This section looks for a crystal among 15 crystals that contain phosphorus whose effective hole mass is 0.123 mₑ, give or take 0.020 mₑ. Candidates are calculated one by one with r2SCAN in the unnamed code. Earlier calculations give the band gap of each candidate, as listed below.

```
candidate	band gap (eV)
Ga5AsP3N (Imm2)	0.873
CaCdSn2P4 (I-4)	1.124
In4AsP3 (P3m1)	0.742
Li2TaPO6 (R-3)	4.180
PbP2H5CI3 (Amm2)	1.119
ZnSnAsP (Cc)	0.759
AlInBP3 (Cm)	0.865
Al3In2As2P3 (R3m)	1.243
Ga2In2SbP3 (Cmm2)	0.378
Al5InP6 (P31m)	2.193
BiPO4 (Cmcm)	4.369
Al2Ga2SbP3 (Amm2)	0.553
MgGeP2 (Pna2_1)	1.698
Al2Ga2SbAs2P (P2)	0.835
Al7Sb2As4P (R3m)	0.869
```

Looking at earlier results for crystals that contain phosphorus, a larger band gap usually comes with a larger effective hole mass. The search makes use of this. We begin with Al2Ga2SbAs2P, whose effective hole mass comes out as 0.187 mₑ. With the result above the target, we try In4AsP3, whose band gap of 0.742 eV is smaller. Its result is 0.161 mₑ. The last result is too high, which points to a crystal with a smaller band gap. For Al2Ga2SbP3, with 0.553 eV, we get 0.216 mₑ. Here the trend fails: Al2Ga2SbP3 lands further from the target, so factors other than the band gap must play a part. The search goes on. With the result above the target, we try Ga2In2SbP3, whose band gap of 0.378 eV is smaller. Its result is 0.122 mₑ. So this crystal is the one sought, found in four runs.